**Screening crystals that contain phosphorus for a target band gap**

One at a time, candidates from 9 crystals that contain phosphorus are calculated with HSE03 in VASP, until one shows a band gap of 1.334 eV within 0.050 eV. Structural relaxation was done beforehand with PBE, a different method from that of the calculations themselves.

Below, each candidate is listed with its mean atomic mass, which is known beforehand.

| candidate | structure | mean atomic mass (u) |
|---|---|---|
| Ga3AsP2 | P3m1 | 58 |
| In3AsP2 | P3m1 | 80 |
| Ga3B2P5 | R3m | 39 |
| Ga2AsP | P3m1 | 61 |
| Ga2TlP3 | I-4m2 | 73 |
| Ga4As3P | Cm | 67 |
| Ga2SbP | P3m1 | 73 |
| Al3AsP2 | P3m1 | 36 |
| AlIn3Sb2P2 | Amm2 | 85 |

The choice is guided by a trend seen in earlier results for crystals that contain phosphorus: those with a higher mean atomic mass mostly show a smaller band gap.

1. For the first candidate, Al3AsP2, the result is 1.895 eV.
2. To bring the value down, a crystal with a higher mean atomic mass is chosen: Ga3AsP2, at 58 u. It gives 1.687 eV.
3. Too high, so Ga4As3P is tried next, with a higher mean atomic mass of 67 u. Its result is 1.177 eV.
4. A linear estimate places the target at a mean atomic mass of about 64 u. The nearest candidate still available is Ga2AsP, with 61 u, and its result is 1.355 eV.

This crystal is the one that was looked for, so the search ends after four runs.